**Screening crystals of space group Pc by Young's modulus**

The search asks which of 15 crystals of space group Pc has a Young's modulus of 150.13 GPa, within 10.00 GPa. The Young's modulus is calculated with PET-OMAD-S in UPET, one candidate at a time. The following table lists the candidates together with their volume per atom, which earlier calculations had already provided.

```
candidate,volume per atom (Å³)
Zn2SiSnN4,11.78
SrCaZnWO6,12.01
Zn2Cd4Se3S3,24.44
GeSeS,25.07
ZnSe2C2,15.10
MgCdSeS,25.27
AlGaIn2Sb2As2,28.46
TaNbN2,10.67
CdSe2C2,16.79
Ta2AsP,16.27
Mg2SiGeN4,11.22
Cd2Sn2AsP3,25.81
TaNbP2,15.51
Al3Ga3Sb2As2P2,23.78
Os2P2NCl,13.74
```

Since earlier results for crystals of space group Pc show that those with a larger volume per atom mostly have a lower Young's modulus, the volume per atom served as a guide in choosing the next candidate. The search begins with MgCdSeS, and the calculation gives 40.68 GPa. That result is too low, so the next candidate is a crystal with a smaller volume per atom: CdSe2C2, whose volume per atom is 16.79 Å³. It gives 75.49 GPa. Being below the target, this calls for a smaller volume per atom. The next candidate is therefore SrCaZnWO6, whose volume per atom of 12.01 Å³ leads to 153.34 GPa. This crystal is the one that was looked for, and the search stopped here.